Among 12 crystals that contain molybdenum, the task is to find a crystal whose formation energy is -1.97 eV/atom to within 0.07 eV/atom. The formation energy is calculated with WC, in Quantum ESPRESSO, candidate by candidate.

Known values of mean atomic mass for all candidates are as follows.

```
candidate    structure  mean atomic mass (u)
TaNbMo2C2         P3m1                 81.63
TiMoSi4         P4/mmm                 42.69
ZrMo2      cubic Laves                 94.37
MoC            WC type                 53.98
Ga2MoO6       P4_2/mnm                 36.82
MoP            WC type                 63.46
MoO3            P4/nmm                 35.99
NbMoSi4         P4/mmm                 50.20
AlFe2Mo        Heusler                 58.66
Na2MoO4         spinel                 29.42
CoMo2         fluorite                 83.61
WMoSi4          P4/mmm                 65.36
```

Earlier results for crystals that contain molybdenum show that those with a higher mean atomic mass mostly have a higher formation energy, which guides the choice. The first candidate is TiMoSi4, with a formation energy of -0.52 eV/atom. That is too high. The next candidate has a lower mean atomic mass: Na2MoO4 (29.42 u), which gives -2.08 eV/atom. By a linear estimate, the target corresponds to a mean atomic mass of about 30.36 u. Of the remaining candidates, MoO3 is closest at 35.99 u. Its result is -1.95 eV/atom. That matches the target of -1.97 eV/atom within the tolerance, so this is the crystal looked for, found after three runs.